## Adjusting the mean nearest-neighbour distance of GaB2PN2 (P3m1) by varying the pressure

A search was made for the pressure at which the mean nearest-neighbour distance of GaB2PN2 (P3m1) equals 1.6403 Å to within 0.0010 Å, using LDA as implemented in VASP 6.6.1. Only the settings 0, 5, 10 and 15 GPa can be examined, as the runs are restricted to these values.

At 15 GPa, the initial run yields 1.6161 Å. It is known that pressure usually brings the atoms closer together. As the result so far was too low, the search continued with 5 GPa, yielding 1.6316 Å. A straight line through the last two results reaches the target at about -0.6 GPa. The nearest available setting is 0 GPa, which gives 1.6400 Å. This lies within the tolerance, and the search ended there.

In the table below, the runs described above appear in the sequence in which they were performed.

```
pressure (GPa),mean nearest-neighbour distance (Å)
15,1.6161
5,1.6316
0,1.6400
```